For 9 crystals of space group P3m1, r2SCAN calculations in VASP determine the maximum zone-centre phonon frequency without LO shift one crystal at a time until one matches 441.5 cm⁻¹ within 10.0 cm⁻¹. Earlier calculations give the mean nearest-neighbour distance of each candidate, listed below.

| candidate | mean nearest-neighbour distance (Å) |
|---|---|
| InAgS2 | 2.4601 |
| CaMg2AsP | 2.6886 |
| BaMg2AsP | 2.7762 |
| Ge3C | 2.1329 |
| VGe2B | 2.2008 |
| AlGaInP3 | 2.3875 |
| SrGaSnH | 2.1760 |
| Al2InSb3 | 2.6979 |
| SrMg2AsP | 2.7357 |

In earlier results, crystals of space group P3m1 whose mean nearest-neighbour distance is larger mostly show a maximum zone-centre phonon frequency without LO shift that is lower. The choice of candidates relies on this.

1. The first candidate is SrGaSnH, with a maximum zone-centre phonon frequency without LO shift of 1252.2 cm⁻¹.
2. The result exceeds the target. We pick BaMg2AsP, with a larger mean nearest-neighbour distance of 2.7762 Å, and obtain 303.8 cm⁻¹.
3. A linear estimate through the last two results gives a mean nearest-neighbour distance of about 2.6891 Å for the target. CaMg2AsP, at 2.6886 Å, comes closest among those left and yields 312.0 cm⁻¹.
4. Since the value is too low, we move to a smaller mean nearest-neighbour distance and calculate AlGaInP3 (2.3875 Å), which yields 438.5 cm⁻¹.

The result falls within the tolerance of the target, so this crystal is the one sought, found after four runs.